Search over biaxial strain in the (001) plane for a target strain normal to the plane of Ta2Se8I (I422)

Target: strain normal to the plane of Ta2Se8I (I422) equal to -0.092 % (tolerance 0.020 %). Varied: biaxial strain in the (001) plane. Method: PET-OMat-S, UPET. The data set contains runs at -1.6, -0.8, +0.8 and +1.6 % and at no other settings.

Starting value: 0.193 % at -1.6 %.

The current value is too high. Since a crystal that is stretched in a plane usually gets thinner across it, the next setting is -0.8 %, which gives 0.088 %.

The last two runs, joined by a straight line, give an estimate of +0.57 %. At +0.8 %, the nearest setting available, the result is -0.079 %.

The result matches -0.092 % within the tolerance. The search ends after three runs.